Which of 10 crystals that contain sodium has a minimum direct gap of 4.8 eV, within 0.2 eV? We calculate the minimum direct gap one candidate at a time with HSEsol in VASP 6.6.1. Before the calculations, the structures were relaxed with PBEsol.

Known values of the mean atomic mass for the candidates:

| candidate | structure | mean atomic mass (u) |
|---|---|---|
| Na3Bi | P6_3/mmc | 69.49 |
| Na4BN2Cl | P4/mmm | 20.78 |
| NaAgH2F4 | C2/m | 26.11 |
| Na3As | P6_3/mmc | 35.97 |
| NaH | rock salt | 12.00 |
| NaLiH2 | P4/mmm | 7.99 |
| Na2ScInF6 | Fm-3m | 31.97 |
| NaI | rock salt | 74.95 |
| Na3V6N11 | P4bm | 26.43 |
| NaAlTe2 | I4/mcm | 76.29 |

For crystals that contain sodium, those with a higher mean atomic mass mostly have a smaller minimum direct gap. We use this to choose the next candidate. First candidate: Na3Bi, with 0.2 eV. That falls short. A lower mean atomic mass should help, so we take NaLiH2 with 7.99 u. It yields 4.9 eV. This is the crystal we wanted. We stop here.